This search fixes the share of O replaced by F for which NaCuO2 (C2/m) reaches a lattice parameter c of 6.176 Å, give or take 0.002 Å. Calculations: PBE, Quantum ESPRESSO. The setup allows runs at 0, 8.33, 16.67 and 25 % and at no other settings.

At 16.67 % the calculation returns 6.169 Å. That is too low, and one run does not show which way to go. A second run at 8.33 % gives 6.155 Å. We reverse direction and run at 25 %, since the last step goes the wrong way. Result: 6.177 Å. This is within the tolerance, so the search stops here.